# A search among crystals of space group P-4m2 for a given minimum direct gap

The task is to identify, among 11 crystals of space group P-4m2, one with a minimum direct gap of 0.6 eV within 0.1 eV. Calculations with WC in PySCF are carried out for one candidate at a time. The structures used here were relaxed beforehand with PBEsol.

The mean atomic mass of each candidate is already known and is listed in the following table.

```
candidate,mean atomic mass (u)
ScInN2,46.95
AlInP2,50.94
Al2SbAs,62.66
Si3Ge,39.22
AlGa7N8,39.19
AlInAs2,72.91
CdZnS2,60.48
ZnCdTe2,108.25
ScAlN2,24.99
ScGaN2,35.67
AlBN2,16.45
```

Earlier results for crystals of space group P-4m2 show that those with a higher mean atomic mass mostly have a smaller minimum direct gap, and this guides the choice of candidates.

The first candidate is CdZnS2, whose minimum direct gap comes out as 1.3 eV. The last result is too high, so a crystal with a higher mean atomic mass was taken next: AlInAs2, with a mean atomic mass of 72.91 u. It gave 0.6 eV. This crystal meets the requirement, and the search is accordingly closed.